The question addressed here is which biaxial strain in the (001) plane gives AsSI (Pnma) an in-plane stress of 0.439 GPa, to within 0.100 GPa. Runs are carried out with rev-vdW-DF2 in VASP 6.6.1. Runs may be carried out at -2, -1, +1 and +2 %, and at no other settings.

Starting at −1 % yields −0.523 GPa. The value so far is too low. Since more stretching needs more tensile stress, the next setting lies on the side this indicates, and +1 % gives 0.478 GPa. The target is reached to within tolerance, and the search ends.